We seek, among 12 crystals of four elements, a crystal whose band gap equals 2.889 eV to within 0.200 eV. Each candidate is computed in turn with LAK in VASP. Previously calculated values of the mean nearest-neighbour distance for all candidates are collected in the table that follows.

| candidate | structure | mean nearest-neighbour distance (Å) |
|---|---|---|
| BaMgC2O6 | R-3m | 1.5326 |
| In4SbAs2P | Cm | 2.6778 |
| MgZn2SeS2 | P3m1 | 2.4098 |
| La2ScAlO6 | R-3 | 2.0463 |
| KLaTeS | R3m | 3.1408 |
| PbSbAsO6 | P312 | 1.9552 |
| Ca2ZrTiO6 | Fm-3m | 2.1360 |
| Ti2SnPb3O9 | Cm | 2.0501 |
| In3BAs2P2 | Pmm2 | 2.3495 |
| GaIn3As3P | Pmm2 | 2.5921 |
| Ti2TaPd3Ge3 | Amm2 | 2.5821 |
| AlBAsN | R3m | 1.8076 |

For crystals of four elements, earlier results show that a larger mean nearest-neighbour distance mostly goes with a smaller band gap. This trend guides the choice of the next candidate.

The first candidate, KLaTeS, gives a band gap of 2.104 eV. Next is In4SbAs2P, whose mean nearest-neighbour distance of 2.6778 Å is smaller. Its result is 0.000 eV. With In4SbAs2P, the rule of thumb based on mean nearest-neighbour distance fails, and the result moves away from the target. The search continues. A smaller mean nearest-neighbour distance is needed, and PbSbAsO6 (1.9552 Å) is calculated next, returning 2.946 eV. The result matches the target of 2.889 eV, so this crystal is the one sought.